Screening of crystals of space group R3m for a target volume per atom

Among 14 crystals of space group R3m, which one reaches a volume per atom of 11.2 Å³ within 0.9 Å³? PBEsol calculations in the unnamed plane-wave code test one candidate at a time. The mean atomic mass of the candidates, known in advance, is listed below.

| candidate | mean atomic mass (u) |
|---|---|
| ZrTiCN | 41.28 |
| Ti2Cr2MoN5 | 36.57 |
| Ga4SbP3 | 61.70 |
| MgZn2Cd2Te5 | 101.79 |
| TiAlCN | 25.22 |
| ZnBiAsSe | 107.06 |
| Rb4CdAsP | 80.03 |
| TaVMoC2 | 70.37 |
| Ga2In3As5 | 85.85 |
| GeSnC3 | 45.47 |
| Sn4Se7S | 88.31 |
| AlBAs2 | 46.91 |
| CoNi2Pd4Pt | 99.63 |
| MgCd3SiSnO8 | 45.45 |

For crystals of space group R3m, earlier results link a higher mean atomic mass to a larger volume per atom in most cases. The choice of the next candidate follows this trend.

Starting with Sn4Se7S, the result is 26.0 Å³.

The result is too high. A crystal with a lower mean atomic mass follows, AlBAs2 at 46.91 u, and gives 18.1 Å³.

This is too high, so the next candidate has a lower mean atomic mass: TiAlCN, at 25.22 u. It gives 9.3 Å³.

A linear estimate from the last two results points to a mean atomic mass of about 29.90 u. The closest remaining candidate is Ti2Cr2MoN5, at 36.57 u, which gives 9.1 Å³.

Against the rule of thumb, Ti2Cr2MoN5 moved the result away from the target. The mean atomic mass alone does not decide the outcome. Since the value lies below the target, ZrTiCN is chosen next for its higher mean atomic mass of 41.28 u. It yields 11.0 Å³.

This crystal meets the target of 11.2 Å³ within the tolerance and is the one that was looked for.